The task is to find, among 13 crystals that contain titanium, one with a density of states near the Fermi level of 0.423 states/eV per atom within 0.030 states/eV per atom. The density of states near the Fermi level is calculated with r2SCAN in the unnamed plane-wave code, candidate by candidate.

Earlier calculations give the following volume per atom for the candidates:

| candidate | structure | volume per atom (Å³) |
|---|---|---|
| Ti2AlRu3 | P4/mmm | 14.036 |
| Ti3Ga | Cu3Au type | 16.080 |
| TiAlCu | Imma | 14.471 |
| TiPd2 | I4/mmm | 15.227 |
| ZrTiMo2N4 | P3m1 | 10.443 |
| Ti2TaWN2 | P4mm | 12.270 |
| Hf3TiC2N2 | P4mm | 11.599 |
| HfTi3C4 | P4/mmm | 10.793 |
| ZrTi3NbN5 | I4mm | 10.325 |
| TiW2N3 | P-6m2 | 10.001 |
| ZrTi2C3 | P-3m1 | 11.125 |
| TiTaN2 | I4_1/amd | 10.082 |
| TiVSiGe | Cmm2 | 14.324 |

The choice is guided by earlier results for crystals that contain titanium: there, a larger volume per atom mostly means a higher density of states near the Fermi level. Run 1, Hf3TiC2N2: 0.234 states/eV per atom. This is too low, so next is a crystal with a larger volume per atom: Ti2AlRu3, with 14.036 Å³. It gives 0.409 states/eV per atom. This crystal is therefore the one looked for. Search complete after two runs.